Using SevenNet-l3i5 in SevenNet, we look for the biaxial strain in the (001) plane at which the mean nearest-neighbour distance of NiPtS2 (Pmmm) equals 2.250 Å to within 0.002 Å. Keep in mind that calculations can be run only at -3, -1.5, 0, +1.5 and +3 %, so the answer has to be one of these settings.

Our starting point is 0 %, which gives 2.233 Å. The result so far is too low, and stretching a crystal usually moves its atoms apart. On that basis the search continues with +1.5 %, which returns 2.241 Å. A straight line through the last two runs reaches the target at about +3.2 %. The nearest available setting is +3 %, which gives 2.250 Å. That is close enough to the target of 2.250 Å, and the search stops after three runs.